To find out at which share of K replaced by Cs the band gap of K6ZnSe4 (P6_3mc) equals 1.703 eV to within 0.009 eV, a series of PBE calculations was run in GPAW. Only the settings 0, 25, 50, 83.3 and 100 % were available for the runs.

The first run, at 100 %, gives 1.466 eV. A value below the target was obtained in the first run, which used a setting at one end of the range. The search is therefore continued on the one remaining side, with 83.3 %. The result is 1.498 eV. Because the last step was in the right direction but too small, 50 % was tried next, further along, and it gives 1.623 eV. From a linear estimate based on the last two runs, the target should be reached at about 29 %. Running at the nearest available setting, 25 %, gives 1.675 eV. A linear estimate from the last two runs puts the target near 12 %, so I chose the nearest available setting, 0 %, where the result is 1.697 eV. This value is sufficiently close to the target, and so no further runs were needed.